**The volume per atom of TiAlCoIr (Pmmm) as a function of biaxial strain in the (010) plane**

For TiAlCoIr (Pmmm) I wanted the biaxial strain in the (010) plane at which the volume per atom reaches 13.263 Å³, within 0.020 Å³. I searched for it with SevenNet-l3i5 calculations in SevenNet 0.13.0. Runs can be done at -2, -1, 0, +1 and +2 % and at no other setting.

My first run was at 0 %. It gave 13.502 Å³. The value so far is too high. Since stretching a crystal usually gives it more volume, I moved to -1 %, which gave 13.380 Å³.

The last two runs put the target at about -2.0 % on a straight line. At -2 %, the nearest available setting, I got 13.256 Å³. Since this lies within the tolerance, no further runs were needed. The search took three runs in total.